## Searching crystals of space group P6_3mc for a wanted electronic permittivity

This search covers 8 crystals of space group P6_3mc. The target is an electronic permittivity of 5.45, within 0.10. We run r2SCAN+D3(BJ) in the unnamed plane-wave code for one candidate at a time. Earlier calculations give the minimum direct gap of each candidate. The table lists them.

| candidate | minimum direct gap (eV) |
|---|---|
| TiGeO4 | 4.88 |
| MgS | 4.22 |
| HfGeO4 | 5.20 |
| CuCNO | 1.82 |
| CdS | 1.61 |
| ZnS | 2.81 |
| CuSeCN | 2.18 |
| CuCSN | 2.71 |

Which candidate comes next? For crystals of space group P6_3mc, earlier results help. A larger minimum direct gap there mostly means a lower electronic permittivity.

1. Candidate 1 is CuSeCN. We get an electronic permittivity of 4.62.
2. The value is below the target. So the next crystal should have a smaller minimum direct gap. CdS has 1.61 eV, and it gives 5.46.

The search ends here, after two runs. This is the crystal we looked for.